### Which of the crystals that contain cadmium has the wanted elastic constant C11?

Exercise: which of 14 crystals that contain cadmium has an elastic constant C11 of 29.4 GPa, within 2.0 GPa? The elastic constant C11 is calculated with PET-MAD-S 1.6 in UPET 0.3.1, one candidate at a time. The table lists the volume per atom for each candidate. These values come from earlier calculations.

```json
[
  {"candidate": "LaCdHg2", "structure": "Heusler", "volume per atom (Å³)": 24.8},
  {"candidate": "CdTe", "structure": "wurtzite", "volume per atom (Å³)": 35.2},
  {"candidate": "CdCuSi", "structure": "P6_3/mmc", "volume per atom (Å³)": 17.0},
  {"candidate": "K4CdAs2", "structure": "R-3m", "volume per atom (Å³)": 38.4},
  {"candidate": "Li2MgCd", "structure": "P6_3/mmc", "volume per atom (Å³)": 21.0},
  {"candidate": "Cd8Te4SeS3", "structure": "P3m1", "volume per atom (Å³)": 30.5},
  {"candidate": "Cd3TeSeS", "structure": "P3m1", "volume per atom (Å³)": 29.6},
  {"candidate": "Mg2Cd2Te3Se", "structure": "R3m", "volume per atom (Å³)": 32.7},
  {"candidate": "Cd2SnPb2S5", "structure": "R3m", "volume per atom (Å³)": 23.6},
  {"candidate": "ZnCdSnPbAs4", "structure": "I-4", "volume per atom (Å³)": 27.5},
  {"candidate": "MgCdTeSe", "structure": "P3m1", "volume per atom (Å³)": 31.1},
  {"candidate": "Zn5Cd3S8", "structure": "P3m1", "volume per atom (Å³)": 21.6},
  {"candidate": "Cd4Te2SeS", "structure": "P3m1", "volume per atom (Å³)": 30.9},
  {"candidate": "CaLaCd4", "structure": "F-43m", "volume per atom (Å³)": 25.3}
]
```

Among crystals that contain cadmium, a larger volume per atom mostly goes with a lower elastic constant C11. This is known from earlier results, and it guides our choice. The first candidate is Mg2Cd2Te3Se. Its elastic constant C11 comes out as 59.5 GPa. We are too high. A crystal with a larger volume per atom should help. K4CdAs2 has 38.4 Å³ and gives 29.4 GPa. This crystal is the one we were looking for.